**Which pressure gives Zr3HfO8 (R-3m) the band gap we want?**

For Zr3HfO8 (R-3m), which pressure gives a band gap of 3.44 eV, within 0.01 eV? I find out by running PBEsol calculations in Quantum ESPRESSO 7.5. Runs are available at 0, 5, 10 and 20 GPa and at no other setting.

The first calculation is at 20 GPa. It gives 3.57 eV. Because the first setting was already the last one available in its direction, a value that is too high leaves me with one side to search. I pick 10 GPa and obtain 3.48 eV. Drawing a straight line through the last two results, I expect the target near 5.6 GPa. I run the closest available setting, 5 GPa, and get 3.44 eV. The result lies within the tolerance, so I am done after three runs.